Which biaxial strain in the (110) plane gives OsO2 (rutile) the wanted density

Target: a density of 11.714 g/cm³ for OsO2 (rutile), within 0.040 g/cm³. The biaxial strain in the (110) plane is varied. Runs use PBE in VASP. Runs are available only at -4.5, -3, -1.5 and 0 %.

At -1.5 %, the first run gives 11.471 g/cm³. Current value: too low. It is known that stretching a crystal usually lowers its density. That points to -4.5 %, which gives 11.981 g/cm³. A straight line through the last two runs reaches the target at about -2.9 %. The nearest setting available is -3 %. It gives 11.729 g/cm³. This meets the target of 11.714 g/cm³. No further runs.